This entry searches 9 crystals that contain magnesium for an effective hole mass of 0.682 mₑ within 0.030 mₑ. Each candidate is calculated in turn with PW91 in SIESTA 5.4.2.

Earlier calculations give the minimum direct gap of each candidate, listed below.

```
candidate,structure,minimum direct gap (eV)
Mg3Hg2SeS4,R3m,0.52
MgS,P6_3mc,3.31
MgCl2,rutile,4.34
Mg3TeSeS,P3m1,1.48
Mg3P2,P-3m1,1.69
MgO,rock salt,4.28
Mg3CdS4,Amm2,2.49
MgO,wurtzite,3.15
MgZn4S5,R3m,2.27
```

In earlier results for crystals that contain magnesium, those whose minimum direct gap is larger mostly have a larger effective hole mass. The selection follows this rule, restricted to crystals that contain magnesium. Starting with MgZn4S5, the calculated effective hole mass is 0.477 mₑ. This is too low, so a crystal with a larger minimum direct gap is next: MgO (wurtzite), with 3.15 eV. It gives 0.940 mₑ. Linear estimate: a minimum direct gap of about 2.66 eV. The nearest remaining candidate, Mg3CdS4 (2.49 eV), gives 0.804 mₑ. Search result: none. The expected minimum direct gap lies between 2.27 eV and 2.49 eV, according to the search rule and the values computed so far. None of the untried candidates has a minimum direct gap in this range. The closest value, 0.804 mₑ, belongs to Mg3CdS4.